Finding the biaxial strain in the (0001) plane that gives ZrTa4W3C8 (R3m) a target volume per atom

I look for the biaxial strain in the (0001) plane that gives ZrTa4W3C8 (R3m) a volume per atom of 10.59 Å³, within 0.02 Å³. Method: PBEsol, run in VASP. Runs are possible at -2.4, -1.6, -0.8 and 0 % only.

First run, at −0.8 %: 10.80 Å³.
So far the result is too high. I know that stretching a crystal usually gives it more volume. That points to −2.4 %, and there I got 10.59 Å³.
This result is within the tolerance, so no further runs are needed.